At which biaxial strain in the (0001) plane does the minimum direct gap of NaAuC2N2 (R-3) reach 2.189 eV, within 0.010 eV? HSE06@PBE calculations in GPAW answer this. The crystal structures were relaxed beforehand with r2SCAN. Calculations are available only at -1, -0.5, 0, +0.5 and +1 %.

The search starts at 0 %, which gives 2.059 eV.

The value lies below the target. With one point the direction is unknown, so a second run follows at -1 %, giving 1.928 eV.

A straight line through the last two runs reaches the target at about +0.99 %. The nearest available setting, +1 %, gives 2.186 eV.

The value falls within the tolerance, and no further runs are needed.